The biaxial strain in the (010) plane at which the volume per atom of MgCd3Te4 (Cm) reaches 33.263 Å³, within 0.080 Å³, is sought here by calculations with LDA in CP2K. The settings considered here are restricted to -1.2, 0, +1.2 and +2.4 %.

Starting at +2.4 %, the calculation gives 34.325 Å³. It is known that stretching a crystal usually gives it more volume. With the current value too high, the calculation was therefore repeated at 0 %, which yielded 33.474 Å³. The previous step fell short in the right direction. The next run is therefore made at -1.2 %, giving 33.093 Å³. The search therefore ends without a suitable setting. Although 33.263 Å³ is bracketed by the results for -1.2 % and 0 %, neither is close enough. -1.2 % comes nearest, giving 33.093 Å³. By linear interpolation, the target would be reached at about -0.7 %.

All runs described above are listed in the table below in the order in which they were performed.

| strain (%) | volume per atom (Å³) |
|---|---|
| 2.4 | 34.325 |
| 0 | 33.474 |
| -1.2 | 33.093 |